Which thickness of a film with (110) faces gives ZrN (rock salt) the wanted work function

I looked for the thickness of a film with (110) faces that brings the work function of ZrN (rock salt) to 2.746 eV, within 0.020 eV, using PBE in CP2K and trying one setting after another. Bear in mind that the calculations can be set up at 4.8, 6.4, 8.1 and 9.7 Å and at no other settings.

To begin with I tried 4.8 Å, which gave 3.172 eV. With the first run at the very end of the range and its value too high, there was just one direction left to go. 8.1 Å came next and gave 2.902 eV. This was in the right direction but still short, so I continued to 9.7 Å and got 2.752 eV. Since this lies within the tolerance, the search was complete after three runs.